I am looking for the biaxial strain in the (0001) plane at which the minimum direct gap of Al2O3 (R-3c) comes to 6.03 eV (within 0.04 eV), using PBEsol in VASP. I did not relax the structures in this step. They come from an earlier relaxation with PBE. My runs are restricted to -1.5, -0.75, 0, +0.75 and +1.5 %.

I started at 0 %, which gives 5.76 eV. That is too low, but from one run I cannot yet say which way the setting should change. A second run at +1.5 % gives 5.31 eV.

The linear estimate from the last two runs is about -0.90 %. At -0.75 %, the nearest setting I can use, the result is 5.92 eV. On a linear estimate through the last two runs, the target lies at about -1.16 %. I used -1.5 %, the nearest available, and obtained 6.04 eV. That is close enough to the target of 6.03 eV, and the search ends here.